### Substitution energy across point defects in crystals that contain lithium: locating a target value

The question is which of 9 point defects in crystals that contain lithium has a substitution energy of 1.785 eV, within 0.200 eV. The substitution energy is calculated with PET-OMat-S in UPET 0.3.1, one candidate at a time. The following table collects the change in volume per atom of each candidate from earlier calculations.

| candidate | crystal structure | defect | change in volume (%) |
|---|---|---|---|
| LiPt2Sn | P6_3/mmc | In-doped, cell of 32 atoms | 1.4 |
| CaLiSn | P-6m2 | Ni-doped, cell of 36 atoms | -1.4 |
| Li6ZnO4 | P4_2/nmc | Ga-doped, cell of 44 atoms | 0.5 |
| LiBeAs | P4/nmm | Sn-doped, cell of 24 atoms | 2.0 |
| Li2ZrO3 | C2/c | Pb-doped, cell of 36 atoms | 8.1 |
| LiPd2Sn | Heusler | Fe-doped, cell of 32 atoms | -0.6 |
| Ac4LiHgGe2 | R-3m | Mg-doped, cell of 32 atoms | -0.1 |
| Li2GeO3 | Cmc2_1 | Si-doped, cell of 36 atoms | -1.3 |
| Li2TaNbO6 | R3 | Pt-doped, cell of 40 atoms | 1.7 |

The choice is guided by earlier results for point defects in crystals that contain lithium: in these, a larger change in volume per atom mostly comes with a higher substitution energy. Calculation starts with In-doped LiPt2Sn, whose substitution energy comes out at 0.228 eV. With the result below the target, the search moves to a larger change in volume per atom and takes Sn-doped LiBeAs (2.0 %), which gives 1.923 eV. The target of 1.785 eV is met by Sn-doped LiBeAs, at 1.923 eV, after two runs.